Using GPAW 26.7.0 with PBEsol, we change the pressure for BAs (zinc blende) until its density lies within 0.02 g/cm³ of 5.44 g/cm³. Runs can be done only at 0, 3, 6 and 12 GPa.

We start at 3 GPa and obtain 5.34 g/cm³.
The value so far is too low. Since pressure raises the density, the next setting is 12 GPa, which gives 5.63 g/cm³.
A linear estimate based on the last two runs gives about 6.1 GPa. The closest setting available is 6 GPa, with 5.44 g/cm³.
That meets the target 5.44 g/cm³ within the tolerance. Search complete after three runs.